At which strain along [0001] under uniaxial stress does the volume per atom of Zr3TiZn8 (R3m) come to 15.645 Å³, within 0.009 Å³? The following runs with PBEsol in Quantum ESPRESSO 7.5 settle this. Runs are limited to 0, +0.75, +1.5 and +2.25 %, and no other setting can be chosen.

We start at 0 % and obtain 15.626 Å³.

The current value is too low. Since stretching a crystal usually gives it more volume, the next setting has to lie on the side that corrects this, which is +1.5 %. It gives 15.723 Å³.

Since the results at 0 % and +1.5 % bracket the target, we try +0.75 %, which lies between them, and get 15.671 Å³.

The workflow stops here and reports that no setting reaches the target. The target of 15.645 Å³ lies between the results of the adjacent settings 0 % and +0.75 %, and neither is within the tolerance. Of the two, 0 % is closer, giving 15.626 Å³. A linear estimate between them suggests about +0.32 %.